The aim of this part of the work was to locate the thickness of a film with (001) faces for which the mean nearest-neighbour distance of PtW (Pmma) equals 2.7304 Å within a tolerance of 0.0020 Å. The calculations were carried out with SevenNet-l3i5 in SevenNet. Since runs are possible only at 5, 10, 15 and 19.9 Å, the answer is restricted to these values.

We began at 5 Å, where the calculation yields 2.6947 Å. With the first run at the edge of the range giving too low a value, the search could continue in one direction only, and the run at 10 Å then gave 2.7119 Å. The direction of the last step was correct, but its size was insufficient. A run further along, at 15 Å, gives 2.7300 Å. This is close enough to the target of 2.7304 Å to fall within the tolerance, which ended the search.